Finding the biaxial strain in the (0001) plane that gives Zn2CdS3 (P3m1) its wanted mean nearest-neighbour distance

Which biaxial strain in the (0001) plane gives Zn2CdS3 (P3m1) a mean nearest-neighbour distance of 2.3659 Å, within 0.0010 Å, is the question here, and calculations with Stillinger-Weber in LAMMPS settle it. Only the settings -2.4, -1.2, 0, +1.2 and +2.4 % enter the calculations, so the answer must come from among them.

The first run, at 0 %, gives 2.3637 Å. The value so far is too low. Since stretching a crystal usually moves its atoms apart, the search moves to +2.4 %, which gives 2.3750 Å.

The results at 0 % and +2.4 % fall on either side of the target. A run at +1.2 %, in between, gives 2.3691 Å. Neither 0 % nor +1.2 % brings the result within the tolerance, although the target of 2.3659 Å lies between their values. The search therefore reports 0 % as the closest, with 2.3637 Å, and estimates from a straight line between the two that the target lies at about +0.5 %.

For reference, the table below gives the full sequence of runs described so far.

```json
[
  {"strain (%)": 0, "mean nearest-neighbour distance (Å)": 2.3637},
  {"strain (%)": 2.4, "mean nearest-neighbour distance (Å)": 2.3750},
  {"strain (%)": 1.2, "mean nearest-neighbour distance (Å)": 2.3691}
]
```